Which of 11 crystals that contain tin has an effective electron mass of 0.291 mₑ, within 0.020 mₑ? I calculate the effective electron mass with PBEsol in Quantum ESPRESSO, one candidate at a time.

The table gives the minimum direct gap of each candidate, taken from earlier calculations.

| candidate | structure | minimum direct gap (eV) |
|---|---|---|
| HfSnPb2O6 | P4mm | 2.609 |
| Hf2NiPtSn2 | R3m | 1.115 |
| Hf3SnO8 | Pm-3m | 0.469 |
| Sn3N4 | P31c | 0.331 |
| SiSn3C4 | P-43m | 1.720 |
| Si2GeSnO8 | Cmmm | 2.518 |
| CsNaSnF6 | P3m1 | 5.240 |
| Tl2SnPbI6 | P4/mmm | 0.443 |
| ZnSnO3 | R-3 | 1.524 |
| HfSn3O8 | C222 | 2.491 |
| SiGeSn2O8 | Imm2 | 1.685 |

Earlier results for crystals that contain tin show that those with a larger minimum direct gap mostly have a larger effective electron mass. I used this to choose among the candidates. Starting with HfSn3O8, I obtain an effective electron mass of 0.318 mₑ. To bring the value down, I pick SiSn3C4, with a smaller minimum direct gap (1.720 eV), and get 0.547 mₑ. The result for SiSn3C4 moved away from the target, against the rule of thumb, so the minimum direct gap is not all that counts. I continue the search. To bring the value down, I pick Sn3N4, with a smaller minimum direct gap (0.331 eV), and get 0.096 mₑ. A linear estimate gives a minimum direct gap of about 0.932 eV. The nearest remaining candidate is Hf2NiPtSn2 with 1.115 eV, and its result is 0.782 mₑ. The last two results, joined by a straight line, suggest a minimum direct gap of about 0.554 eV. I take Hf3SnO8 (0.469 eV) as the nearest candidate left and get 0.280 mₑ. It matches the target of 0.291 mₑ, so the search ends with this crystal.